## Finding the pressure that gives SrAl2Si2 (P-3m1) a wanted density

For SrAl2Si2 (P-3m1), we look for the pressure that brings the density to 2.97 g/cm³, within 0.01 g/cm³. Each setting is calculated with r2SCAN, using GPAW. The calculations are limited to 0, 1.5, 3 and 6 GPa, and no other settings are possible.

Run 1 is at 0 GPa. It gives 2.90 g/cm³. The value so far is too low. Since pressure raises the density, the next setting should lie on the side that corrects this, so the next run uses 3 GPa. It gives 3.02 g/cm³. From the last two results, a straight line meets the target at roughly 1.8 GPa. The run at 1.5 GPa, the closest available, gives 2.96 g/cm³. The result falls within the tolerance. No further runs are needed.